For NbSF2 (P4/mmm), which biaxial strain in the (001) plane gives a density of 3.60 g/cm³, within 0.02 g/cm³? Each run is an MS2 calculation in GPAW. The calculations can be done at -4.5, -3, -1.5 and 0 % and at no other setting.

The first run is at 0 %. It gives 3.48 g/cm³. Because stretching a crystal usually lowers its density and the current value is too low, the next setting to try is -1.5 %. This yields 3.59 g/cm³. This lies within the tolerance. The search ends.